Finding the strain along [001] under uniaxial stress that gives LiZr2Hf (Pmm2) the wanted Fermi velocity

Here we search for the strain along [001] under uniaxial stress at which the Fermi velocity of LiZr2Hf (Pmm2) equals 2.488 ×10⁵ m/s to within 0.005 ×10⁵ m/s, using PBEsol in SIESTA. The workflow supports runs at -1.5, -0.75, 0, +0.75 and +1.5 % and at no other settings.

Our first run is at -1.5 % and gives 2.408 ×10⁵ m/s.

A first run at the outermost setting gave a value that was too low. The only way to go from there is toward the other end, so we tried -0.75 % next and got 2.438 ×10⁵ m/s.

The linear estimate from the last two runs is about +0.50 %. The nearest setting we can use is +0.75 %, and it gives 2.491 ×10⁵ m/s.

This meets the target of 2.488 ×10⁵ m/s within the tolerance, so no further runs are needed.